For TaSe2 (CdI2 type), the biaxial strain in the (0001) plane is sought at which the Fermi velocity equals 6.277 ×10⁵ m/s within a tolerance of 0.040 ×10⁵ m/s. The calculations are done with PBE+D3(BJ) in VASP. A run may be performed at each of the settings -3, -2, -1 and 0 %, but at no other setting.

The first run, at −1 %, gives 6.034 ×10⁵ m/s. The value is too low, but the direction in which to move is not yet known. A second run is therefore made at −2 %, giving 6.297 ×10⁵ m/s. This lies within the tolerance of the target value, and no further runs are needed.